The minimum direct gap of crystals of space group Imm2 and a search for a chosen value

I tried to identify which of 15 crystals of space group Imm2 has a minimum direct gap matching 1.07 eV within 0.10 eV. For this I ran PBEsol calculations in GPAW 26.7.0, one candidate at a time.

I started from the known mean atomic mass of the candidates, listed below.

```
candidate	mean atomic mass (u)
Si2Ge3SnN8	36.1
Si2GeSnO8	31.3
ZnCd4Se3S2	81.6
Al2GaIn2As5	72.8
SiGeO4	27.5
Sn2SeS3	68.8
CsRbPdBr5Cl	84.4
Ge2SnC3	50.0
SrCaZr2O6	40.6
Al3In2AsP4	50.9
MgZn2S3	41.9
Mg2Zn3Te5	88.3
In3AsP2	80.2
ZrAl2PbO6	44.8
Mg2Zn3O5	32.5
```

Among crystals of space group Imm2, a higher mean atomic mass mostly goes with a smaller minimum direct gap, according to earlier results. This helped me decide which candidate to try. I started with In3AsP2, which gave 0.24 eV. To bring the result up, I went to Sn2SeS3, which has a lower mean atomic mass (68.8 u). Its result was 0.60 eV. The straight line through the two most recent results meets the target at a mean atomic mass of about 53.9 u. The nearest candidate still left was Al3In2AsP4 (50.9 u), which gave 1.38 eV. In the end, the search gave no crystal in the range I needed. My results and the search rule placed the wanted mean atomic mass between 50.9 u and 68.8 u, and none of the candidates still open to me has a value there. The nearest result I obtained belongs to Al3In2AsP4, with 1.38 eV.